Tuning the electronic permittivity of CsCl (rock salt) by share of Cs replaced by Rb

At which share of Cs replaced by Rb does CsCl (rock salt) have an electronic permittivity of 2.395, within 0.005? We answer this question with PBEsol calculations in VASP 6.6.1. Our runs are limited to the settings 0, 25, 50, 75 and 100 %.

At 0 %, our first run yields 2.501. I start at one end of the range, and the result is too high. This leaves settings on one side only. With 50 %, the value becomes 2.447.

We fit a straight line to the last two runs and find the target at roughly 98 %. Running at 100 %, the nearest available setting, gives 2.394. Since the value is within the tolerance, the search ends.